The aim here is to find at which strain along [001] under uniaxial stress the volume per atom of MgZn3Cd4O8 (Pm) comes to 13.253 Å³, within 0.005 Å³. I answer this with LDA calculations in SIESTA 5.4.2. Calculations can be carried out only at the following settings: -2.4, -1.2, 0, +1.2 and +2.4 %.

My first run used 0 % and gave a value of 13.277 Å³. The value obtained so far was too high. Since stretching a crystal usually gives it more volume, I chose −2.4 % as the next setting, which gave 13.225 Å³. A straight line through the last two runs reaches the target at about −1.1 %. The nearest available setting is −1.2 %, which gave 13.252 Å³. This lies within the tolerance around the target of 13.253 Å³, so I ended the search after three runs.